Exercise: tuning the change in volume per atom of CaMg2Sb2 (P-3m1) through the pressure

The task is to find the pressure that brings the change in volume per atom of CaMg2Sb2 (P-3m1) to -5.584 %, within 0.700 %. Each run is a calculation with PBEsol in VASP. The allowed settings are 2, 4, 6 and 8 GPa, and no others.

At 6 GPa, the calculation gives -10.629 %. We are below the target. To find the direction, we make a second run at 4 GPa. It yields -7.689 %. A straight line through the last two runs reaches the target at about 2.6 GPa. The nearest available setting is 2 GPa. It gives -4.226 %. Look at the neighbouring settings 2 GPa and 4 GPa. Their results bracket -5.584 %. Both miss the tolerance. The best available choice is 2 GPa, at -4.226 %. Interpolating linearly gives an estimate of about 2.8 GPa.